We look for the biaxial strain in the (001) plane at which the band gap of PbTiO3 (Amm2) equals 2.23 eV, allowing a tolerance of 0.01 eV. The answer comes from calculations with LDA in PySCF 2.15.1. All structures were first relaxed with PBE. Only then were the listed properties calculated, with a different method. Calculations are available only at the following settings: -2, -1, 0, +1 and +2 %.

The first run, at 0 %, gives 2.19 eV. That lies too low. To learn which way the value moves, a second run is made at -2 %. It gives 2.12 eV. From the last two runs, a linear estimate places the target at roughly +1.1 %. The next run is at +1 %, the closest available setting, and yields 2.23 eV. That result is close enough to the target of 2.23 eV, and no further runs are needed.